The question here is at which biaxial strain in the (001) plane the minimum direct gap of Cr2MoSi6 (C222) reaches 0.36 eV, within 0.01 eV. We'll answer it with PBE calculations in VASP 6.6.1. Keep in mind that the choices are -0.5, 0, +0.5 and +1 %. We can't do a run at any other setting.

Starting at 0 %, we get 0.42 eV. We're over the target. To see which way things go, we try +0.5 %, and that gives 0.39 eV. A linear estimate based on the last two runs says about +1.00 %. The nearest setting we have is +1 %, giving 0.36 eV. That's within the tolerance of the target, so we can stop here.

The table below lists every run described so far, in the order it was made.

```
strain (%)  minimum direct gap (eV)
0                              0.42
0.5                            0.39
1                              0.36
```